At which shear strain between [1-100] and [0001] does the mean nearest-neighbour distance of SnSe2 (CdI2 type) come to 2.740 Å, within 0.001 Å? We answer this with rev-vdW-DF2 calculations in VASP. Runs are available at 0, +1.8, +3.6 and +5.4 % and at no other setting.

We start at 0 % and obtain 2.746 Å. The opening run at the edge of the range returns a value above the target. That leaves settings on one side only, and +1.8 % comes next, with a result of 2.743 Å.

A straight line through the last two runs reaches the target at about +3.6 %. The nearest available setting, +3.6 %, gives 2.740 Å. This falls inside the tolerance, and no further run is needed.